## Search among films with (11-20) faces that contain germanium for a target work function

From 12 films with (11-20) faces that contain germanium, a crystal with a work function of 4.455 eV, within 0.030 eV, is to be found. Candidates are calculated singly with PBEsol in GPAW. The table below lists the mean nearest-neighbour distance of every candidate, as obtained in earlier calculations.

| candidate | crystal structure | film | mean nearest-neighbour distance (Å) |
|---|---|---|---|
| Si3GeSnC3(11-20) | P3m1 | 5.0 Å | 1.9088 |
| YAuGe(11-20) | P6_3mc | 4.4 Å | 2.7427 |
| GePb(11-20) | P3m1 | 7.8 Å | 2.7807 |
| LiGaGe(11-20) | P6_3mc | 10.5 Å | 2.5781 |
| VGaGe2(11-20) | P3m1 | 4.1 Å | 2.4760 |
| NiRuGe4(11-20) | R-3m | 4.1 Å | 2.4109 |
| CaGe2(11-20) | P6_3mc | 4.0 Å | 2.5803 |
| Ge7C(11-20) | P3m1 | 5.7 Å | 2.2699 |
| Ti2SiGe(11-20) | P-6m2 | 3.5 Å | 2.4817 |
| ZnGeAsP(11-20) | R3m | 5.9 Å | 2.3198 |
| SiGePbC(11-20) | P3m1 | 5.7 Å | 2.0725 |
| Si3Ge2C(11-20) | P3m1 | 7.3 Å | 2.1421 |

For films with (11-20) faces that contain germanium, earlier calculations indicate that the work function is mostly smaller where the mean nearest-neighbour distance is larger. Candidates are selected with this in mind.

Ge7C(11-20) is calculated first, giving 4.607 eV. This is too high, so a crystal with a larger mean nearest-neighbour distance is taken next: ZnGeAsP(11-20), with 2.3198 Å. It gives 5.247 eV. The value for ZnGeAsP(11-20) departs from the target despite the rule of thumb, indicating that the mean nearest-neighbour distance is not decisive by itself. The search proceeds. Since the value is too high, GePb(11-20) is calculated next for its larger mean nearest-neighbour distance of 2.7807 Å. The result is 4.086 eV. A linear estimate from the last two results places the target near a mean nearest-neighbour distance of 2.6342 Å. The closest remaining candidate, CaGe2(11-20) at 2.5803 Å, yields 3.358 eV. CaGe2(11-20) does not follow the rule of thumb, as its result moved away from the target. The mean nearest-neighbour distance thus does not account for everything, and the search is continued. Since the value is too low, NiRuGe4(11-20) is calculated next for its smaller mean nearest-neighbour distance of 2.4109 Å. The result is 4.551 eV. A straight line through the last two points meets the target at a mean nearest-neighbour distance of about 2.4245 Å. The nearest remaining crystal is VGaGe2(11-20) (2.4760 Å), which gives 4.454 eV. This crystal is therefore the one that was sought, and the search ends.